For Al2AsP (Pmn2_1), we vary the biaxial strain in the (001) plane until the minimum direct gap matches 2.35 eV to within 0.01 eV, calculated with HSE06 in PySCF. Prior relaxation of the structures used PBEsol. The accessible settings are restricted to -0.8, 0, +0.8 and +1.6 %.

We start at 0 % and obtain 2.40 eV.

The value is too high. To learn which way to move, a second run at -0.8 % is made, giving 2.43 eV.

From a straight line through the last two runs, the target lies near +1.33 %. Running at the nearest setting, +1.6 %, yields 2.30 eV.

Linear estimation from the two latest runs gives about +0.68 %. The nearest available setting is +0.8 %, which returns 2.35 eV.

This value falls inside the tolerance, which concludes the search.